# Finding the pressure that gives YNbO4 (I-4m2) a chosen lattice parameter a

For YNbO4 (I-4m2), a lattice parameter a of 3.9547 Å is targeted, with a tolerance of 0.0030 Å. The pressure is varied, and each setting is calculated with PBEsol in VASP 6.6.1. Runs could be carried out at 0, 4, 8 and 12 GPa and at no other setting.

A first calculation is made at 0 GPa. It yields 3.9920 Å.

The value obtained so far was too high. It is known that pressure usually shortens the lattice parameters. The next run therefore used 8 GPa, on the side this points to. It gave 3.9533 Å. The result meets the target of 3.9547 Å within the tolerance. No further run is needed, and the search ends after two runs.